Among 11 crystals of space group P4/mmm, a crystal with a density of 16.0 g/cm³, to within 0.4 g/cm³, was sought. Candidates were calculated one after another with MS-B86bl, using VASP 6.6.1.

Values of the mean atomic mass, already known for every candidate, are given in the table below.

| candidate | mean atomic mass (u) |
|---|---|
| In4CoPd | 104.11 |
| TaNb2Mo3 | 109.10 |
| SrMgO2 | 35.98 |
| TaW2Mo3 | 139.41 |
| BaSrO2 | 64.24 |
| AgPt | 151.48 |
| AlInSe2 | 74.94 |
| Ti2TaMo3 | 94.09 |
| FeSi2 | 37.34 |
| SrCaO2 | 39.92 |
| GaInAs2 | 83.60 |

Earlier work on crystals of space group P4/mmm had shown a general tendency for a higher mean atomic mass to accompany a higher density, and the search followed this tendency.

Starting with BaSrO2, the calculation gave 5.4 g/cm³.

As the value fell short of the target, the next candidate was AgPt, whose mean atomic mass was higher at 151.48 u. The result was 15.8 g/cm³.

With this result the search was complete, as the crystal met the target.